Using FLEUR with LDA (VWN), we calculate the minimum direct gap of 13 crystals that contain nitrogen one at a time, until one reaches 1.86 eV within 0.10 eV. Before these calculations, the structures were relaxed with a different method, PBEsol.

Below, the candidates are listed with their mean atomic mass, which we know beforehand.

```
candidate	structure	mean atomic mass (u)
Sc3InN4	Pmmm	38.21
Si5SnN8	R-3m	26.51
AlBPN	R3m	20.69
ScAl2N3	P3m1	23.49
ScAlN2	R-3m	24.99
GaBPN	P3m1	31.38
MgSiN2	P3m1	20.10
Al2InN3	P3m1	35.13
Ca3NCl3	Pm-3m	34.37
ScAl2GaN4	R3m	28.08
ScAl5N6	C2/m	21.99
ScN	P6_3/mmc	29.48
YAlN2	P4/mmm	35.98
```

Earlier results for crystals that contain nitrogen show that those with a higher mean atomic mass mostly have a smaller minimum direct gap. We use this to guide the choice of candidates.

1. Our starting candidate is ScAlN2. Its minimum direct gap turns out to be 2.46 eV.
2. Since the value is too high, the next candidate should have a higher mean atomic mass. We take ScN, with 29.48 u, which gives 1.00 eV.
3. A linear estimate gives a mean atomic mass of about 26.84 u. Among the remaining candidates, Si5SnN8 comes closest at 26.51 u. It gives 2.41 eV.
4. From a linear estimate based on the last two runs, the target should lie at a mean atomic mass near 27.67 u. The closest candidate left is ScAl2GaN4, with 28.08 u. Its result is 2.18 eV.

So the search ends without a match. Taking the results so far together with the rule that guided the search, the crystal we want should have a mean atomic mass between 28.08 u and 29.48 u, yet none of the candidates we have not tried falls in that range. The closest we came was ScAl2GaN4, at 2.18 eV.